### Search over biaxial strain in the (0001) plane for the volume per atom of BaHfSi3O9 (P-6c2)

This section finds, by r2SCAN calculations in VASP, the biaxial strain in the (0001) plane at which the volume per atom of BaHfSi3O9 (P-6c2) comes within 0.020 Å³ of 14.025 Å³. Calculations are available only at -0.8, 0, +0.8 and +1.6 %.

Run 1: 0 %, result 14.165 Å³.

It is known that stretching a crystal usually gives it more volume. As the value so far is too high, the search continued with -0.8 %. The result was 14.034 Å³.

This meets the target within the tolerance. No further runs were made.